### Which strain along a shortest lattice vector under uniaxial stress gives Sb2S3 (single layer) the wanted band gap?

Here I looked for the strain along a shortest lattice vector under uniaxial stress that gives Sb2S3 (single layer) a band gap of 0.291 eV, allowing a deviation of 0.020 eV. All runs used PBEsol in Quantum ESPRESSO. Since the calculations can only be done at 0, +1.2, +2.4 and +4.8 %, the question really comes down to which of these settings gets closest.

I started at +1.2 %, which gives 0.570 eV. That lies above the target, and from one run there is no way to know the right direction. So I checked +2.4 %, and it gives 0.492 eV. If the value changed linearly, the target would be reached near +5.5 %. So the next run is at +4.8 %, the nearest setting available, giving 0.281 eV. Since this is within the tolerance, the search is finished, with three runs in total.